## Finding the biaxial strain in the (0001) plane for a set strain normal to the plane in SiO2 (P6_422)

The search varies the biaxial strain in the (0001) plane until the strain normal to the plane of SiO2 (P6_422) matches 1.35 % within 0.10 %, using Vashishta in LAMMPS 22 Jul 2025. Runs are possible at -1.6, -0.8, +0.8 and +1.6 % only.

The first run, at +0.8 %, gives -0.78 %.

The value so far is too low. Since a crystal that is stretched in a plane usually gets thinner across it, the search moves to -1.6 %, which gives 1.37 %. This lies within the tolerance, so the search stops here.